### Which of the crystals of space group P-4m2 has the wanted effective electron mass

Among 14 crystals of space group P-4m2, we look for one whose effective electron mass is 0.226 mₑ, to within 0.020 mₑ. Each candidate is calculated separately with r2SCAN, using GPAW. The following table gives the band gap for each candidate, as obtained in earlier calculations.

```
candidate      band gap (eV)
YGaN2                    0.8
Al4As3P                  1.7
CsKMgS2                  2.5
AlInSbP                  0.6
Hf3TiO8                  2.7
Si3SnO8                  4.3
HfSnC2                   1.0
Ba2HI2F                  4.1
NaHfCuN2                 0.7
CsKMgSe2                 2.1
Hf4SiGeSn2O16            3.9
CsKAl2F8                 7.5
RbScZnN2                 1.1
CsKMgTe2                 1.8
```

The choice is guided by what earlier results show for crystals of space group P-4m2. Within this group, a larger band gap mostly comes with a larger effective electron mass.

Our starting candidate is Hf3TiO8. Its effective electron mass turns out to be 1.433 mₑ.

This is too high, so we turn to a crystal with a smaller band gap: AlInSbP, whose band gap is 0.6 eV. It gives 0.101 mₑ.

A linear estimate gives a band gap of about 0.8 eV. Among the remaining candidates, YGaN2 comes closest at 0.8 eV. It gives 0.232 mₑ.

This crystal is the one we were looking for, so the search ends here.